Matching a wanted bulk modulus within crystals that contain scandium

Out of 10 crystals that contain scandium, which has a bulk modulus of 188.38 GPa, within 5.00 GPa? I computed candidates one after another with PET-OMat-S in UPET. The formation energy of every candidate is already known from previous calculations:

| candidate | formation energy (eV/atom) |
|---|---|
| Sc3AlGa4S12 (R3) | -1.0439 |
| ScCu (CsCl type) | -0.2749 |
| ScGa2In3N6 (Cm) | -0.3896 |
| ScCo3Rh3P4 (Pm) | -0.8208 |
| Sc7GaN8 (P2/m) | -1.7128 |
| ScIn5N6 (P-4m2) | -0.2446 |
| Lu3Sc5Se (P-62m) | -0.3404 |
| YSc2InN4 (Cm) | -1.3260 |
| Sc2CN (R-3m) | -1.0603 |
| ScMn3S4 (Pm-3m) | -0.8932 |

Earlier results for crystals that contain scandium show that a higher formation energy mostly goes with a lower bulk modulus, which guides the choice here.

First candidate ScCu, result 85.86 GPa.

Fell short. Next, YSc2InN4, whose formation energy is lower at -1.3260 eV/atom, gives 166.58 GPa.

Joining the last two results by a straight line, the target falls at a formation energy of about -1.6099 eV/atom. Next is Sc7GaN8, at -1.7128 eV/atom: 193.58 GPa.

Result: nothing found. To reach 188.38 GPa, the crystal would need a formation energy in the range -1.7128 eV/atom to -1.3260 eV/atom, judging by the runs so far and the search rule. None of the candidates not yet tried lies there. The closest was Sc7GaN8, with 193.58 GPa.